## Searching crystals that contain copper for a target elastic constant C12

Among 10 crystals that contain copper, we look for one with an elastic constant C12 of 70 GPa, to within 7 GPa. Candidates are calculated one after another with PBEsol in the unnamed plane-wave code.

The volume per atom of every candidate is already known from earlier calculations. The table lists these values.

```
candidate	structure	volume per atom (Å³)
TaCuW2	F-43m	15.27
TiTaCu2	Heusler	14.28
AlInCu2O4	P-3m1	11.73
Al4CuRu	I422	15.06
NbAlCuAg	P4mm	14.96
Ni2CuSn	Heusler	12.81
AlCu2AgTe4	I-42m	26.89
Al2CuAgS4	I-4	19.31
Ta2CuRh	I4/mmm	14.94
AlCu2BSe4	I-4	18.84
```

For crystals that contain copper, earlier results link volume per atom and elastic constant C12: where the volume per atom is larger, the elastic constant C12 is mostly lower. This trend guides the choice.

For the first candidate, Ni2CuSn, the result is 174 GPa.

Too high, so we move to a larger volume per atom. For Al2CuAgS4, with 19.31 Å³, the result is 70 GPa.

Its value matches the target of 70 GPa within the tolerance, so this is the crystal we were looking for.